Among 11 crystals with the zinc-blende structure, the one with a maximum zone-centre phonon frequency without LO shift of 394 cm⁻¹, within 10 cm⁻¹, was sought by calculating one candidate after another with SevenNet-l3i5 in SevenNet 0.13.0. The following table gathers the volume per atom of the candidates, taken from earlier calculations.

| candidate | volume per atom (Å³) |
|---|---|
| BN | 5.9 |
| MgO | 12.3 |
| SiGe | 21.9 |
| GaAs | 23.8 |
| InN | 16.2 |
| CdS | 26.2 |
| ZnS | 20.2 |
| HfN | 14.8 |
| MoN | 12.8 |
| GaSb | 29.3 |
| InP | 26.4 |

Among crystals with the zinc-blende structure, a larger volume per atom has mostly gone along with a lower maximum zone-centre phonon frequency without LO shift in earlier results, which served as a guide in this search.

1. For SiGe, the first candidate, the calculated maximum zone-centre phonon frequency without LO shift is 337 cm⁻¹.
2. As the result falls short of the target, ZnS, with a smaller volume per atom of 20.2 Å³, is calculated next and gives 249 cm⁻¹.
3. Against the expected trend, the result for ZnS lies further from the target, a sign that more than the volume per atom matters. The search proceeds. To raise the value, the search moves to a smaller volume per atom and takes HfN (14.8 Å³), which gives 391 cm⁻¹.

The value is close enough to 394 cm⁻¹ to identify this crystal as the one sought, after three runs.